Adjusting pressure to reach a target linear thermal expansion coefficient at 300 K in PbS (rock salt)

For PbS (rock salt), the pressure is sought at which the linear thermal expansion coefficient at 300 K equals 18.28 ×10⁻⁶/K to within 0.30 ×10⁻⁶/K. The calculations employ PET-OMAD-S and were run in UPET 0.3.1. Calculations can be carried out only at the following settings: 0, 1, 2 and 3 GPa.

The initial run was made at 0 GPa and produced 21.94 ×10⁻⁶/K. The first run used the setting at one end of the range, and its value came out too high. That leaves only the settings on one side, so 2 GPa is tried next. It gives 18.21 ×10⁻⁶/K.

The result is within the tolerance, so no further runs are required. Between the runs, an interpolation places the exact value of 18.28 ×10⁻⁶/K at about 1.96 GPa.